For WMoO5 (I4mm), we look for the pressure that gives a density of 4.828 g/cm³ within 0.080 g/cm³. The density is calculated with rev-vdW-DF2, using CP2K. Only the following settings can be used in a run: 0, 5, 10 and 20 GPa.

The first run, at 10 GPa, gives 5.255 g/cm³. At this point the result is too high. It is known that pressure raises the density. Applying this, the next setting is 5 GPa, and the run gives 5.012 g/cm³.

A linear estimate from the last two runs puts the target near 1.2 GPa. We use the closest available setting, 0 GPa. It gives 4.809 g/cm³. This lies within the tolerance around the target, and the search is complete after three runs.